Target density for MoN (P6_3mc): search over strain along [1-100] under uniaxial stress

This search targets a density of 9.185 g/cm³, within 0.005 g/cm³, for MoN (P6_3mc), varying the strain along [1-100] under uniaxial stress. All runs use PET-MAD-S 1.6 in UPET 0.3.1. Runs can be performed at -3, -2, -1 and 0 %, and at no other setting.

A first calculation at 0 % gives 9.075 g/cm³. It is known that stretching a crystal usually lowers its density. As the value was too low, the search moved to −2 %, and the result was 9.133 g/cm³. A straight line through the last two runs reaches the target at about −3.8 %. The nearest available setting is −3 %, which gives 9.182 g/cm³. This meets the target within the tolerance. In total, three runs were needed.